Searching crystals of space group Immm that contain oxygen for a target density

The aim is to find, among 9 crystals of space group Immm that contain oxygen, one with a density of 6.08 g/cm³, within 0.10 g/cm³. Candidates are calculated one by one with PBEsol in the unnamed plane-wave code. The candidates and their known mean atomic masses:

```json
[
  {"candidate": "Hf3SiO8", "mean atomic mass (u)": 57.6},
  {"candidate": "NbVRu2O8", "mean atomic mass (u)": 39.5},
  {"candidate": "Hf3PbO8", "mean atomic mass (u)": 72.6},
  {"candidate": "Ti2GeSnO8", "mean atomic mass (u)": 34.6},
  {"candidate": "Hf3SnO8", "mean atomic mass (u)": 65.2},
  {"candidate": "TaAl2N3O", "mean atomic mass (u)": 41.8},
  {"candidate": "Hf3GeO8", "mean atomic mass (u)": 61.3},
  {"candidate": "Hf3WO8", "mean atomic mass (u)": 70.6},
  {"candidate": "SiSnPb2O8", "mean atomic mass (u)": 57.4}
]
```

In earlier results for crystals of space group Immm that contain oxygen, those with a higher mean atomic mass mostly have a higher density. The choice of candidate follows this trend. The search starts with Hf3GeO8, which gives 8.69 g/cm³. Above the target. Next is NbVRu2O8, whose mean atomic mass is lower at 39.5 u, giving 6.26 g/cm³. A straight line through the last two results puts the target at a mean atomic mass of about 37.9 u. Of the remaining candidates, Ti2GeSnO8 comes nearest, at 34.6 u, and gives 5.43 g/cm³. The search ends without a match. The results so far and the rule that guided the search indicate that the wanted crystal should have a mean atomic mass between 34.6 u and 39.5 u, but no untried candidate falls in that range. The closest result was that of NbVRu2O8, at 6.26 g/cm³.